### Screening crystals that contain nitrogen for a given estimated Vickers hardness

Among 8 crystals that contain nitrogen, I searched for one whose estimated Vickers hardness equals 12 GPa to within 1 GPa, using optB88-vdW calculations in SIESTA 5.4.2, one candidate at a time.

For reference, the candidates and their mean nearest-neighbour distance, known from earlier calculations, are:

| candidate | structure | mean nearest-neighbour distance (Å) |
|---|---|---|
| AlN | zinc blende | 1.911 |
| Al3InN4 | P-43m | 1.958 |
| GaBN2 | R3m | 1.668 |
| GaN | zinc blende | 1.976 |
| AlIn3N4 | P-43m | 2.036 |
| B2PN | P-4m2 | 1.753 |
| InN | zinc blende | 2.197 |
| Al4PN3 | Cm | 1.982 |

I picked the next candidate using a trend seen in earlier results for crystals that contain nitrogen, where those with a larger mean nearest-neighbour distance mostly have a lower estimated Vickers hardness.

Starting with InN, I obtain 8 GPa.

Since the result falls short of the target, the next candidate has a smaller mean nearest-neighbour distance. I took Al4PN3 (1.982 Å) and obtained 12 GPa.

This crystal is therefore the one I was looking for.